For Y2C (R-3m), which strain along [0001] under uniaxial stress gives a density of 4.82 g/cm³, within 0.01 g/cm³? We answer this with calculations in the unnamed plane-wave code, using PBEsol. A run may be requested at -3, -1.5, 0, +1.5 and +3 %, but not at any other setting.

Starting at 0 %, we obtain 4.71 g/cm³.

The current value is too low. It is known that stretching a crystal usually lowers its density, so the appropriate next step is -1.5 %, for which the value is 4.76 g/cm³.

Drawing a straight line through the last two results, we expect the target at about -3.3 %. The nearest setting we can use is -3 %. It gives 4.82 g/cm³.

The value lies inside the tolerance, so the search finishes with three runs.